Our question is at what biaxial strain in the (001) plane the density of GaSn11 (Cm) reaches 7.459 g/cm³, allowing a tolerance of 0.009 g/cm³. To answer it, we run calculations with PBEsol in VASP 6.6.1. Only -2.4, -1.6, -0.8 and 0 % are available as settings for the runs, and any answer must be chosen from among them.

We begin with a first run at 0 %, which gives 7.287 g/cm³. Because the current value is too low, we need to push it the other way. Here a basic physical fact helps: stretching a crystal usually lowers its density. Following it, we choose -1.6 % and obtain 7.406 g/cm³. The last two runs define a straight line that crosses the target at around -2.31 %. At -2.4 %, the closest setting to that, the result is 7.461 g/cm³. This is close enough to 7.459 g/cm³ to count as a match, so no further runs are needed. In total we made three runs.

The following table sums up each run discussed so far, starting with the earliest.

```
strain (%)  density (g/cm³)
0                     7.287
-1.6                  7.406
-2.4                  7.461
```